Problem: find a crystal among 13 crystals of space group P6/mmm with a density of 6.64 g/cm³, within 0.30 g/cm³. Method: calculate the density with PBE in VASP 6.6.1, candidate by candidate.

The following table gives the known mean atomic mass for each candidate.

```
candidate  mean atomic mass (u)
Al3BP2                       26
Ta2AlF3                      74
AlSi2Cl                      30
CaB6                         15
La3O                        108
NbGaSe3                      80
TmI4                        135
HgH3                         51
BiSb2Se                     133
WB5                          40
Zn2BeTeS2                    55
Li2Sm                        55
K3ScSi                       38
```

The choice is guided by earlier results for crystals of space group P6/mmm, in which a higher mean atomic mass mostly comes with a higher density. We begin with Li2Sm. Its density comes out as 3.66 g/cm³. The result is below the target. We therefore turn to a crystal with a higher mean atomic mass, namely La3O (108 u), and obtain 6.78 g/cm³. Its value matches the target of 6.64 g/cm³ within the tolerance, and the search stops after two runs.